### Target density of Sr2InPd2 (C2/c): search over biaxial strain in the (100) plane

For Sr2InPd2 (C2/c), the biaxial strain in the (100) plane is to be found at which the density equals 6.38 g/cm³ to within 0.02 g/cm³. The question is answered by calculations with r2SCAN, using VASP. No settings other than 0, +1.5, +3 and +4.5 % were considered in the calculations.

At 0 %, the first run yields 6.48 g/cm³. The next run used +3 %, which gave 6.28 g/cm³. This setting was chosen on the side indicated by physics, since stretching a crystal usually lowers its density and the preceding value was too high. A straight line through the last two runs reaches the target at about +1.5 %. The nearest available setting is +1.5 %, which gives 6.38 g/cm³. The deviation from the target is within the tolerance. The search was therefore closed.

A complete record of the runs, arranged in the order in which they were made, is given in the table below.

<table>
<tr><th>strain (%)</th><th>density (g/cm³)</th></tr>
<tr><td>0</td><td>6.48</td></tr>
<tr><td>3</td><td>6.28</td></tr>
<tr><td>1.5</td><td>6.38</td></tr>
</table>